Finding the strain along [100] under uniaxial stress that gives BaSrCu2O4 (Amm2) a chosen transverse strain

This section looks for the strain along [100] under uniaxial stress at which the transverse strain of BaSrCu2O4 (Amm2) comes to -0.33 % (to within 0.04 %). The calculations use PBE in GPAW. Runs are possible at -1.6, -0.8, +0.8 and +1.6 % and at no other settings.

The search starts at +0.8 %. The result there is -0.19 %.

So far the result is too high. Given that a crystal that is stretched in one direction usually shrinks across it, the setting on the side indicated is +1.6 %, and it yields -0.36 %.

The result falls within the tolerance, so no further runs are needed. In all, two runs were made.